The mean nearest-neighbour distance of Hf3TiAl2C2 (P-3m1) as a function of biaxial strain in the (0001) plane

At which biaxial strain in the (0001) plane does Hf3TiAl2C2 (P-3m1) have a mean nearest-neighbour distance of 2.393 Å, within 0.001 Å? Calculations with PET-OMAD-S in UPET 0.3.1 provide the answer. It is worth keeping in mind that the runs are limited to a fixed set of settings, namely -0.75, 0, +0.75 and +1.5 %.

The search begins at -0.75 %, where the value is 2.380 Å. Our current result is too low. We know from physics that stretching a crystal usually moves its atoms apart. This points to 0 % as the next setting, and the calculation gives 2.387 Å. A linear estimate based on the last two runs places the target at roughly +0.64 %. At +0.75 %, the closest setting we can use, the result is 2.393 Å. With this value inside the tolerance, the search is complete after three runs.